Which biaxial strain in the (10-10) plane brings the volume per atom of SiC (P6_3mc) to 10.251 Å³? We accept anything within 0.020 Å³. To find out, we run Tersoff in LAMMPS 22 Jul 2025. There are runs at -1, -0.5, 0, +0.5 and +1 %. Those are the only settings we can use.

We start at 0 %. The result is 10.085 Å³. The value came out too low. What we know is that stretching a crystal usually gives it more volume. So +0.5 % is the sensible next step. It gives 10.172 Å³. Use the last two points for a linear estimate. That gives about +0.95 %. The available setting nearest to it is +1 %, with 10.259 Å³. That result falls inside the tolerance. The search ends here, with three runs in total.

Below is the full list of runs. Each row is one run, in the order it was made.

| strain (%) | volume per atom (Å³) |
|---|---|
| 0 | 10.085 |
| 0.5 | 10.172 |
| 1 | 10.259 |